# Finding the biaxial strain in the (001) plane that gives ZnCdFeNi (Pmm2) a wanted volume per atom

For ZnCdFeNi (Pmm2), we look for the biaxial strain in the (001) plane that brings the volume per atom to 14.26 Å³, within 0.03 Å³. Each setting is calculated with PBE, using VASP 6.6.1. Possible runs are restricted to the settings -2.4, -1.2, 0, +1.2 and +2.4 %.

The first run, at 0 %, gives 14.39 Å³. Current value: too high. Because stretching a crystal usually gives it more volume, the search moves toward −1.2 %. Result: 14.26 Å³. That is within tolerance: −1.2 % gives 14.26 Å³, after two runs in all.